# Which strain along [110] under uniaxial stress gives CdCu2SnTe4 (I-42m) the wanted minimum direct gap

The task was to set the strain along [110] under uniaxial stress so that CdCu2SnTe4 (I-42m) had a minimum direct gap of 0.58 eV, within 0.01 eV. Calculations with HSE06 in VASP answered it. Before these calculations, the structures were relaxed with r2SCAN. We could run the calculations at 0, +1, +2 and +3 % and at no other settings.

The search began at 0 %, which gave 0.67 eV.
The first run sat at the edge of the available settings, and its value came out too high. That left one side to search. +1 % came next and gave 0.65 eV.
The last step went the right way but not far enough. The next run was at +3 %. It gave 0.58 eV.
That met the tolerance. The search was over after three runs.

The table shows each run in turn, from the first to the last.

<table>
<tr><th>strain (%)</th><th>minimum direct gap (eV)</th></tr>
<tr><td>0</td><td>0.67</td></tr>
<tr><td>1</td><td>0.65</td></tr>
<tr><td>3</td><td>0.58</td></tr>
</table>